The aim of this search is to find the pressure at which the volume per atom of SiC (wurtzite) reaches 10.11 Å³, within 0.01 Å³. Each setting is checked by a calculation with Vashishta in LAMMPS 22 Jul 2025. No runs can be made between the listed settings, which are 0, 1.5, 3 and 6 GPa.

The first run, at 0 GPa, gives 10.17 Å³. It is known that pressure lowers the volume per atom. With the value so far too high, the workflow continues on the side this indicates and calculates 3 GPa, which yields 10.05 Å³. A straight line through the last two runs reaches the target at about 1.5 GPa. The nearest available setting is 1.5 GPa, which gives 10.11 Å³. The result is within the tolerance, so the workflow accepts it and stops the search.

Taken together, the runs described in this section are summarised below in the order in which they were made.

| pressure (GPa) | volume per atom (Å³) |
|---|---|
| 0 | 10.17 |
| 3 | 10.05 |
| 1.5 | 10.11 |